In this example, the question is which of 14 films that contain copper has a work function of 4.76 eV, within 0.04 eV. We calculate the work function for one candidate at a time, using LDA in CP2K 2026.2.

Since the mean nearest-neighbour distance of each candidate was calculated earlier, we can list it right away:

```
candidate        crystal structure                     film  mean nearest-neighbour distance (Å)
TiAl2Cu(100)                Pmn2_1                    8.2 Å                                 2.55
MgZnCuO3(001)                    –   9 Å, Cu at the surface                                 2.01
La2Al6NiCu(100)                  –   8 Å, Ni at the surface                                 2.54
Ni3CuSiSn(001)                   –  13 Å, Si at the surface                                 2.37
Ni2Cu3(001)                   C2/m                    7.9 Å                                 2.38
TiCu2(001)                    Cmcm                    6.5 Å                                 2.53
ZrCuSiAs(100)               P4/nmm                    5.5 Å                                 2.50
NiCu(11-20)                   R-3m                    6.2 Å                                 2.37
Al3CoCu(11-20)                P3m1                    6.1 Å                                 2.38
AlCu(11-20)                   R-3m                    6.9 Å                                 2.50
Ni3CuSn2(001)                    –  13 Å, Sn at the surface                                 2.46
Al4Cu(110)                    Immm                    9.0 Å                                 2.64
TiCu(001)                   P4/nmm                    5.8 Å                                 2.53
CuSe2(100)                    Pnnm                   12.4 Å                                 2.38
```

Since earlier results for films that contain copper show that a larger mean nearest-neighbour distance mostly comes with a smaller work function, the mean nearest-neighbour distance gives us a hint about where to look.

Starting with ZrCuSiAs(100), the calculation yields 4.85 eV. That is too high, so next is a crystal with a larger mean nearest-neighbour distance: TiCu2(001), at 2.53 Å. It gives 4.74 eV. This is the crystal we were looking for, so the search is finished.